Calculations with PET-MAD-S 1.6 in UPET 0.3.1 are used to find the pressure at which Li (bcc) has a volume per atom of 20.5 Å³, within 0.1 Å³. The available settings are limited to 0, 0.5, 1 and 2 GPa.

A value of 21.4 Å³ results from the initial run at 0 GPa.
The value obtained so far is too high. Since pressure lowers the volume per atom, 1 GPa was run next, and 19.9 Å³ was obtained.
A linear estimate from the last two runs places the target at about 0.60 GPa. The run is made at 0.5 GPa, the nearest available setting, and gives 20.5 Å³.
The target of 20.5 Å³ is thereby met within the tolerance. No further runs are needed.